Target: a band gap of 3.97 eV, within 0.20 eV. Candidates: 10 crystals that contain scandium. Method: r2SCAN in VASP, one candidate per run.

Earlier calculations give the mean nearest-neighbour distance of each candidate:

```
candidate    structure  mean nearest-neighbour distance (Å)
Sc3TaO7         C222_1                               2.0219
Y2Sc2AlInN6       P2/m                               2.2649
ScTaO4          P2_1/c                               1.9938
ScGa2InO6        P-3m1                               1.9820
ScTaNbAlO8          Cm                               1.8998
Cs2ScAuI6       P4/mmm                               3.1041
Sc3GaN4         P4/mmm                               2.1719
Lu5Sc3Te         P-62m                               3.1662
YScTa2O8            C2                               1.9560
ScB4N5             R3m                               1.6015
```

For crystals that contain scandium, earlier results link a larger mean nearest-neighbour distance to a smaller band gap in most cases. Candidates are chosen with this in mind. First, Cs2ScAuI6 is calculated. Result: 0.00 eV. The value is too low. The candidate ScTaNbAlO8 has a smaller mean nearest-neighbour distance, 1.8998 Å, and its result is 3.78 eV. The crystal meets the criterion, so no further candidate is needed. Total: two runs.